Among 8 crystals that contain sulfur, one with a density of 6.337 g/cm³, within 0.080 g/cm³, was sought. Candidates were calculated one after another with BEEF-vdW, using VASP 6.6.1.

Each candidate's mean atomic mass had been known before the search and is given here.

| candidate | mean atomic mass (u) |
|---|---|
| Pb2SeS3 (Fmm2) | 98 |
| Pt2SeS (P4/mmm) | 125 |
| ZnCd5S6 (P3m1) | 68 |
| ZnS (rock salt) | 49 |
| ZnCu2SnSe3S (Cm) | 73 |
| Cu2HgSnTeSeS2 (Cm) | 90 |
| BS (NiAs type) | 21 |
| CuInS2 (I-42d) | 61 |

Earlier results for crystals that contain sulfur showed that those with a higher mean atomic mass mostly had a higher density, and this guided the choice of candidates.

The first candidate was ZnCd5S6, whose density came out as 4.436 g/cm³. A candidate with a higher mean atomic mass was needed because the result was too low. Cu2HgSnTeSeS2, with 90 u, gave 5.772 g/cm³. Taking a linear estimate through the two latest results, the target corresponded to a mean atomic mass of about 99 u. Pb2SeS3 came nearest with 98 u and gave 6.335 g/cm³. This was the crystal sought, and the search ended after three runs.